Calculations with PBE+D3(BJ) in the unnamed plane-wave code were used to find the share of Cl replaced by Br at which TiCl2F2 (Cmmm) attains a volume per atom of 23.59 Å³, within 0.08 Å³. No settings other than 0, 33.3, 66.7, 83.3 and 100 % can be used in the calculations.

The search was begun at 0 %, where 23.05 Å³ was obtained.

Since the first run, at the outermost setting, gave too low a value, only one direction was left open. Accordingly, 33.3 % was examined next, and 23.61 Å³ was obtained.

With this, the target was reached to within the tolerance after two runs in total.